## Which of the crystals with the zinc-blende structure has the wanted Debye temperature

This search covers 10 crystals with the zinc-blende structure. The target is a Debye temperature of 154 K, within 30 K, and each candidate gets its own PBE run in SIESTA. We already have the mean nearest-neighbour distance of every candidate from earlier calculations. The table shows them.

```
candidate	mean nearest-neighbour distance (Å)
GaSb	2.7072
AlP	2.3958
GaBi	2.8114
CdSe	2.6894
AlN	1.9088
AlAs	2.4949
ZnS	2.3519
AlSb	2.7076
TaC	2.0908
SiC	1.9044
```

We use a trend from earlier results for crystals with the zinc-blende structure: where the mean nearest-neighbour distance is larger, the Debye temperature is mostly lower. The first candidate is TaC. Its Debye temperature comes out as 369 K. Above target. ZnS has a larger mean nearest-neighbour distance, 2.3519 Å, and gives 295 K. Too high. Next is AlAs, whose mean nearest-neighbour distance is larger, at 2.4949 Å. The result is 386 K. For AlAs, the value moved away from the target. The mean nearest-neighbour distance does not explain everything, so we keep searching. Since the result is too high, the next candidate has a larger mean nearest-neighbour distance: AlSb, at 2.7076 Å, giving 284 K. This is too high, so we pick a crystal with a larger mean nearest-neighbour distance: GaBi, at 2.8114 Å. It gives 175 K. This is the crystal we wanted. We stop here.